**Finding the biaxial strain in the (001) plane that gives CoF2 (rutile) a target maximum zone-centre phonon frequency without LO shift**

At which biaxial strain in the (001) plane does the maximum zone-centre phonon frequency without LO shift of CoF2 (rutile) come to 475.2 cm⁻¹, within 2.0 cm⁻¹? We answer this with calculations using PBEsol in the unnamed code. The setup permits runs at -1.6, -0.8, 0, +0.8 and +1.6 %. No intermediate or further settings enter the calculation.

We start at +0.8 % and obtain 454.1 cm⁻¹. This is too low, and one run does not show which way to go, so we make a second run at +1.6 %. It gives 443.2 cm⁻¹. Drawing a straight line through the last two results, we expect the target at about -0.75 %. The run at -0.8 %, the nearest setting, yields 475.7 cm⁻¹. This lies within the tolerance, and the search ends after three runs.